In this example we have 16 crystals of four elements and want to find one whose formation energy is −1.18 eV/atom, within 0.10 eV/atom. The formation energy is calculated for one candidate at a time, using PBEsol in Quantum ESPRESSO 7.5. Earlier calculations have already provided the mean nearest-neighbour distance for every candidate, as shown in the table below.

| candidate | mean nearest-neighbour distance (Å) |
|---|---|
| Cd2AgH3O (P4/mmm) | 2.2490 |
| FeCu2GeS4 (I-42m) | 2.2554 |
| K2TiBr2Cl4 (Imm2) | 2.6240 |
| Li2ZrWO6 (R3) | 1.9509 |
| ZrTaNb4N6 (P3m1) | 2.1915 |
| Zr3HfW2N6 (P-3m1) | 2.2286 |
| Y2CuAgCl8 (P-4) | 2.4341 |
| Ga2InSbAs2 (I-4m2) | 2.5391 |
| MgPbSeS (R3m) | 2.7596 |
| BaSrZr2O6 (P4/mmm) | 2.2418 |
| Sc2AlInN4 (Pmmm) | 2.1521 |
| YCuSO (R3m) | 2.2053 |
| SrSc2TiO6 (P4/mmm) | 2.1167 |
| SrCaRuO4 (I4mm) | 2.0581 |
| SrHgAsBr (Pmm2) | 2.8090 |
| TaPt6SiGe (P-6) | 2.5111 |

For crystals of four elements, earlier results suggest that a larger mean nearest-neighbour distance usually goes together with a higher formation energy. This gives us a useful hint about which candidate to try next.

The first candidate is SrHgAsBr, and the calculation gives a formation energy of −0.93 eV/atom. The result is too high. Following our rule, we turn to MgPbSeS, which has a smaller mean nearest-neighbour distance of 2.7596 Å, and obtain −0.91 eV/atom. Contrary to the rule, MgPbSeS takes us further from the target. Clearly the mean nearest-neighbour distance alone does not decide the outcome, so we carry on. Since the result is too high, the next candidate should have a smaller mean nearest-neighbour distance. Ga2InSbAs2, at 2.5391 Å, gives −0.19 eV/atom. With Ga2InSbAs2, the value went the wrong way, so the mean nearest-neighbour distance cannot be the only thing that counts. The search goes on. Since the result is too high, the next candidate should have a smaller mean nearest-neighbour distance. FeCu2GeS4, at 2.2554 Å, gives −0.36 eV/atom. To bring the value down toward the target, we pick a crystal with a smaller mean nearest-neighbour distance, namely SrCaRuO4 with 2.0581 Å. It yields −2.19 eV/atom. From a linear estimate based on the last two results, the target lies at a mean nearest-neighbour distance of about 2.1670 Å. Among those left, Sc2AlInN4 is nearest (2.1521 Å) and gives −1.25 eV/atom. This crystal therefore meets the target of −1.18 eV/atom within the tolerance, and the search stops after six runs.